## Selecting among crystals that contain sulfur by Debye temperature

Out of 14 crystals that contain sulfur, one with a Debye temperature of 287.71 K is wanted, within 6.00 K. The Debye temperature of each candidate is calculated separately, with SevenNet-l3i5 in SevenNet 0.13.0. The table below lists the mean nearest-neighbour distance of every candidate, taken from earlier calculations.

| candidate | mean nearest-neighbour distance (Å) |
|---|---|
| Sr2PtSO6 (C2/m) | 1.903 |
| ZnCd5SeS5 (P2) | 2.499 |
| Al3GaIn4S12 (R3) | 2.453 |
| Ti2FeS4 (spinel) | 2.307 |
| ZnCd2Se2S (I-4m2) | 2.540 |
| Mg4TeSeS2 (P3m1) | 2.529 |
| CaIrS2O (Cmcm) | 2.282 |
| GaCuSO (P3m1) | 2.123 |
| Cu2HgSiTeSeS2 (Cm) | 2.332 |
| In4SeS5 (C2) | 2.597 |
| TaPb2SbS6 (C2/m) | 2.569 |
| Sc2GaInS6 (Cm) | 2.414 |
| Rb4MoS4 (P-43m) | 2.797 |
| Mg2GeSnS6 (R3) | 2.471 |

For crystals that contain sulfur, earlier results indicate that the Debye temperature is mostly lower where the mean nearest-neighbour distance is larger. The choice of candidates follows this trend.

The first candidate is Rb4MoS4, and its Debye temperature comes out at 105.74 K.

That is too low. A candidate with a smaller mean nearest-neighbour distance is needed, so CaIrS2O (2.282 Å) comes next and gives 288.31 K.

The result lies within the tolerance, which makes this the crystal the search set out to find.